How the biaxial strain in the (010) plane can be chosen to give Si4Ge6SnPb (Pm) a required mean nearest-neighbour distance

The task is to find the biaxial strain in the (010) plane at which Si4Ge6SnPb (Pm) has a mean nearest-neighbour distance of 2.39 Å, allowing a deviation of 0.01 Å. To do so, we perform calculations with PBE in GPAW. In the present case, a calculation can be run at -4.5, -3, -1.5 and 0 % only.

The first run, at 0 %, gives 2.45 Å. The current value is too high. From physics we expect the following: stretching a crystal usually moves its atoms apart. Following this, we continue with −3 % and obtain 2.41 Å.

The last two runs define a straight line, which crosses the target at approximately −4.5 %. At the nearest available setting, −4.5 %, we obtain 2.39 Å. With this result the target is met within the tolerance. In total the search required three runs.